The aim here is to find the biaxial strain in the (010) plane at which the density of Cd4B3SbO10 (Cm) reaches 5.72 g/cm³, within 0.01 g/cm³. This is done with calculations using MACE-MPA-0 in MACE. No settings other than -3, -2, -1 and 0 % can be used in the calculations.

A first run is made at 0 %, and it gives 5.51 g/cm³. Because stretching a crystal usually lowers its density, and the value at this point is too low, it makes sense to move to −2 %. This run gave 5.65 g/cm³.

Following a straight line through the last two points, the target should be reached at about −3.0 %. At −3 %, the closest setting available, the result is 5.72 g/cm³. With this value inside the tolerance, the search is finished.